Among 12 crystals of space group Ama2, one with a formation energy of -1.679 eV/atom within 0.070 eV/atom is sought. Candidates are calculated one after the other with PBEsol using Quantum ESPRESSO 7.5.

The table below gives the mean atomic mass of the candidates, known before the search begins.

<table>
<tr><th>candidate</th><th>mean atomic mass (u)</th></tr>
<tr><td>Al2PbO4</td><td>46</td></tr>
<tr><td>Ga2SnO4</td><td>46</td></tr>
<tr><td>ReW2Mo</td><td>162</td></tr>
<tr><td>SiSn</td><td>73</td></tr>
<tr><td>LaZnCo2Ni2</td><td>73</td></tr>
<tr><td>Ga2PbO4</td><td>59</td></tr>
<tr><td>LaMoP3</td><td>66</td></tr>
<tr><td>GaCuSiSe4</td><td>68</td></tr>
<tr><td>Zn2GaAgS4</td><td>55</td></tr>
<tr><td>Cu2HgGeS4</td><td>66</td></tr>
<tr><td>CdCu2GeS4</td><td>55</td></tr>
<tr><td>CdCu2GeTe4</td><td>103</td></tr>
</table>

Earlier results for crystals of space group Ama2 show that those with a higher mean atomic mass mostly also have a higher formation energy. This tendency guides the choice of candidates here. As the first candidate, CdCu2GeTe4 is calculated, yielding a formation energy of -0.060 eV/atom. The result is above the target, which points to a crystal with a lower mean atomic mass. For Ga2SnO4, with a mean atomic mass of 46 u, the value obtained is -1.710 eV/atom. With this result, the crystal sought has been found, the target of -1.679 eV/atom having been met after two runs.